### Step by step: choosing the biaxial strain in the (111) plane for a wanted density in ZnS (zinc blende)

In this example, the question is at which biaxial strain in the (111) plane the density of ZnS (zinc blende) reaches 4.227 g/cm³, within 0.005 g/cm³. To answer it, we run calculations with PBEsol in ABINIT. Before you choose, check which settings are available. The calculations exist only for -1, -0.5, 0, +0.5 and +1 %.

At 0 %, the first run comes out at 4.216 g/cm³. So far the value is too low. Since stretching a crystal usually lowers its density, the next setting should lie on the side this points to, so we try -0.5 %. It gives 4.243 g/cm³. Since -0.5 % and 0 % are neighbouring settings and their results lie on opposite sides of 4.227 g/cm³, there is nothing in between to try, and neither result is within the tolerance. The best we can report is 0 %, with 4.216 g/cm³. Linear interpolation between the two gives about -0.20 % as the point where the target would be reached.